Which of the germanium-doped crystals came closest to the wanted maximum gap near the Fermi level

Which of 14 germanium-doped crystals had a maximum gap near the Fermi level of 0.49 eV, within 0.10 eV? To find out, we calculated the maximum gap near the Fermi level of one candidate at a time, using r2SCAN in the unnamed plane-wave code. Before starting, we collected the distance to the site's neighbours of every candidate from earlier calculations, as shown in the following table.

| candidate | crystal structure | defect | mean distance to neighbours (Å) |
|---|---|---|---|
| ScNbO4 | P2/c | Ge-doped, cell of 48 atoms | 1.911 |
| Ga4SbAsP2 | Amm2 | Ge-doped, cell of 32 atoms | 2.453 |
| InGaZnO4 | R3m | Ge-doped, cell of 28 atoms | 1.872 |
| CaSb2O6 | P-31m | Ge-doped, cell of 72 atoms | 1.906 |
| SrCu2SiS4 | I-42m | Ge-doped, cell of 32 atoms | 2.212 |
| AlIn3N4 | P-43m | Ge-doped, cell of 32 atoms | 1.901 |
| Na4HgP2 | R-3m | Ge-doped, cell of 28 atoms | 2.483 |
| AlGa7As8 | Pm | Ge-doped, cell of 32 atoms | 2.421 |
| SrTiO3 | I4/mcm | Ge-doped, cell of 40 atoms | 1.910 |
| Sc4C3 | I-43d | Ge-doped, cell of 28 atoms | 2.507 |
| Ti3PbO7 | P2_1/m | Ge-doped, cell of 44 atoms | 2.313 |
| SnO2 | Pa-3 | Ge-doped, cell of 48 atoms | 1.949 |
| SiS2 | I-42d | Ge-doped, cell of 48 atoms | 2.228 |
| InP | zinc blende | Ge-doped, cell of 54 atoms | 2.432 |

We used a trend seen in earlier results for germanium-doped crystals: those with a larger distance to the site's neighbours mostly had a smaller maximum gap near the Fermi level. This guided which candidate we picked. We started with Ge-doped SnO2. Its maximum gap near the Fermi level was 1.54 eV. This was too high, so next we chose a crystal with a larger distance to the site's neighbours: Ge-doped SiS2, whose distance to the site's neighbours is 2.228 Å. It gave 3.31 eV. Here the rule of thumb failed: the result for Ge-doped SiS2 was further from the target than before. Other things besides the distance to the site's neighbours played a part, so we went on. We were above the target. Following the rule of thumb, we tried Ge-doped Na4HgP2, whose distance to the site's neighbours of 2.483 Å is larger. The result was 0.63 eV. Using a linear estimate from the last two results, we expected the target at a distance to the site's neighbours of about 2.496 Å. Among the remaining candidates, Ge-doped Sc4C3 was nearest, at 2.507 Å. It gave 0.43 eV. The value lay within the tolerance, so this crystal was the one, and the search was complete after four runs.